**Choice of biaxial strain in the (001) plane for a target volume per atom in Mn2CoIr (C2/m)**

We look for the biaxial strain in the (001) plane at which Mn2CoIr (C2/m) has a volume per atom of 11.9 Å³, within 0.1 Å³. The runs use PET-OMat-S in UPET 0.3.1. Runs can be carried out at 0, +1, +2 and +3 % and at no other setting.

First run: 0 %, result 11.7 Å³. With the value too low, the next setting is chosen on the side indicated by physics: stretching a crystal usually gives it more volume. This gives +2 %, with the result 12.3 Å³. Fitting a straight line to the last two runs gives roughly +0.7 %. The closest setting is +1 %, where the value is 11.9 Å³. The result lies within the tolerance, and the search stops here, after three runs.